This entry seeks, among 11 crystals that contain aluminium, one with a minimum direct gap of 1.31 eV, within 0.20 eV. The minimum direct gap is calculated for one candidate at a time with G0W0@PBE in VASP 6.6.1. Relaxed structures served as input, obtained beforehand with PBE.

Below, the candidates appear with their mean atomic mass, which is known in advance.

| candidate | mean atomic mass (u) |
|---|---|
| Al3BAs4 (P-43m) | 48.9 |
| Al4Sb2AsP (Pm) | 57.2 |
| AlGa2SbAs2 (Cm) | 73.0 |
| Al2InSbAs2 (Cm) | 73.4 |
| ScAl5N6 (R3) | 22.0 |
| TaNbAl2N4O2 (P1) | 41.6 |
| Al3BP4 (P-43m) | 27.0 |
| Al5GaN6 (R3) | 24.1 |
| ScAl3N4 (Pm) | 22.7 |
| Al2B3N5 (Cm) | 15.6 |
| Sc2AlIn3N6 (P1) | 45.4 |

For crystals that contain aluminium, earlier results show that the minimum direct gap is mostly smaller where the mean atomic mass is higher. This rule guides which candidate comes next. The search opens with Al2B3N5, whose minimum direct gap comes out as 4.40 eV. Too high a value calls for a higher mean atomic mass. The candidate Al3BAs4, with 48.9 u, is calculated next and gives 1.69 eV. Joining the two latest results by a straight line points to a mean atomic mass of roughly 53.6 u. Al4Sb2AsP, with 57.2 u, is nearest among those left and yields 1.36 eV. This is the crystal the search was looking for, found after three runs.